### The in-plane stress of Si2GeSn (P3m1) as a function of biaxial strain in the (0001) plane

For Si2GeSn (P3m1), we want the biaxial strain in the (0001) plane at which its in-plane stress equals −3.270 GPa within 0.300 GPa. Runs with PBE in GPAW settle this. Only the settings -2, -1, +1 and +2 % were available for the calculations.

The first run, at +2 %, gives 2.789 GPa. The value so far is too high. Since more stretching needs more tensile stress, the next setting should lie on the side that corrects this, so we try +1 %, which gives 1.442 GPa. A linear estimate from the last two runs puts the target near −2.5 %, so we run at −2 %, the closest setting available, and get −3.229 GPa. Since the result now agrees with the target within the tolerance, no further runs are needed.